### Screening crystals that contain chlorine for a particular volume per atom

One at a time, 11 crystals that contain chlorine are examined with MACE-MPA-0 in MACE to find a crystal whose volume per atom comes to 21.6 Å³, within 0.6 Å³. For each candidate, the mean atomic mass is available in advance, as shown here.

```
candidate            structure  mean atomic mass (u)
Rb2SnCl6                P4/mnc                  55.8
Cs2Pb2Br3Cl3             P-4m2                 102.6
CsHgCl3       cubic perovskite                  88.0
LaClO                   P4/nmm                  63.5
Sr2CN2Cl2                 C2/m                  40.9
Mg2PCl                   P-6m2                  28.8
Sn6As3I2Cl                C2/m                 102.2
LaCN2Cl                 P2_1/m                  42.9
HfCl2                 fluorite                  83.1
Li6IClO2                P4/mmm                  23.6
Ag5PS4Cl2                 Amm2                  64.1
```

Among crystals that contain chlorine, previous calculations indicate that a higher mean atomic mass usually goes with a larger volume per atom. This trend informs which candidate to examine next.

The first calculation, for Ag5PS4Cl2, yields 22.6 Å³. Too high, then. Moving to a lower mean atomic mass leads to Rb2SnCl6 (55.8 u), for which the calculation returns 31.8 Å³. Contrary to expectation, Rb2SnCl6 lies further from the target. The mean atomic mass alone does not decide the outcome, and the search goes on. Since the value is too high, the next candidate should have a lower mean atomic mass. Li6IClO2, with 23.6 u, gives 13.4 Å³. The target should lie near a mean atomic mass of 38.0 u, by a straight line through the last two results. Sr2CN2Cl2 has 40.9 u, the nearest value left. The calculation gives 21.6 Å³. The result identifies this crystal as the one sought, which concludes the search.